Finding the strain along [001] under uniaxial stress at which HfV3Si8 (Amm2) has a given density

Exercise: at which strain along [001] under uniaxial stress does the density of HfV3Si8 (Amm2) reach 5.545 g/cm³, within 0.005 g/cm³? We answer this with calculations using rSCAN in VASP. Only the following settings can be computed: -1.5, -0.75, 0, +0.75 and +1.5 %.

At 0 %, the first calculation gives 5.575 g/cm³. We have a value that is too high. It is known that stretching a crystal usually lowers its density. This points to +1.5 % as the next setting. That run gives 5.526 g/cm³.

Draw a straight line through the last two results. It meets the target near +0.92 %. We run at +0.75 %, the closest setting. The result is 5.548 g/cm³. That is within the tolerance, and no further run is needed.